**Finding the biaxial strain in the (0001) plane that gives Al2Ga3InAs6 (P31m) its wanted minimum direct gap**

The task: find the biaxial strain in the (0001) plane that gives Al2Ga3InAs6 (P31m) a minimum direct gap of 0.325 eV, within 0.010 eV. We use PBEsol in the unnamed code. The available runs use -0.8, 0, +0.8 and +1.6 %, and nothing lies in between.

Starting at 0 %, we find 0.409 eV. The result lies above the target, and one run leaves the direction open. We therefore calculate at +1.6 % and find 0.241 eV. A straight line through the last two runs reaches the target at about +0.80 %. The nearest available setting is +0.8 %, and it gives 0.328 eV. This meets the target of 0.325 eV within the tolerance, after three runs in total.

The following table collects all the runs from this section in the order of calculation.

\begin{tabular}{lr}
\hline
strain (\%) & minimum direct gap (eV) \\
\hline
0 & 0.409 \\
1.6 & 0.241 \\
0.8 & 0.328 \\
\hline
\end{tabular}